The aim is to find the biaxial strain in its plane at which AlSe (single layer) has an ionisation energy of 6.15 eV, to within 0.01 eV. Calculations were carried out with rev-vdW-DF2 in CP2K. Only the following settings can be computed: -2, -1, 0, +1 and +2 %.

At 0 %, the initial calculation yields 6.11 eV. As the value falls short of the target and the direction is not yet known, the next run is placed at +1 %. It gives 6.07 eV.

From a linear estimate based on the last two runs, about -1.0 % is expected to give the target. The calculation is therefore run at -1 % and returns 6.15 eV. This value meets the target within the tolerance, and the search is therefore complete.